Determination of the pressure at which V2AsC (P6_3/mmc) attains a specified shortest interatomic distance

A value of the pressure is sought for which V2AsC (P6_3/mmc) has a shortest interatomic distance of 2.056 Å, within 0.001 Å. The shortest interatomic distance is calculated with PBEsol using the unnamed plane-wave code. Calculations are available only at the settings -2, -1, 0, 0.3, 0.7, 1.5, 3, 5, 7.5 and 10 GPa.

The initial run is carried out at 1.5 GPa and gives 2.047 Å.

A value that is too low has been obtained up to this point. Given that pressure usually brings the atoms closer together, the next run is made at 0 GPa. The result is 2.051 Å.

On a straight line through the last two results the target lies near -1.87 GPa. This is approximated by -2 GPa, which gives 2.056 Å.

With 2.056 Å at -2 GPa, the result lies within the tolerance, and the search ends after three runs.